A density of 3.199 g/cm³, within 0.010 g/cm³, was sought for BN (zinc blende) by varying the share of B replaced by Al. All runs were performed with PBE in CP2K. The settings available for the runs are limited to 0, 25, 50, 75 and 100 %.

A first run was made at 75 % and gave 3.271 g/cm³. The result exceeds the target. Since one run cannot indicate the direction, a further run was made at 100 %, which yielded 3.197 g/cm³. As this falls within the tolerance, no further settings were examined.